### Tuning of Te (P3_121) toward a target lattice parameter a by means of the pressure

For Te (P3_121), the pressure is sought at which a lattice parameter a of 4.12 Å is obtained, with a tolerance of 0.02 Å. All runs were carried out with LDA in Quantum ESPRESSO. Only the settings 0, 2, 4 and 8 GPa could be sampled in the runs.

The initial run is performed at 0 GPa and gives 4.26 Å.
Because pressure usually shortens the lattice parameters, and the current value is too high, the search was moved to 4 GPa. There, 4.11 Å was obtained.
This meets the target: at 4 GPa, 4.11 Å is obtained.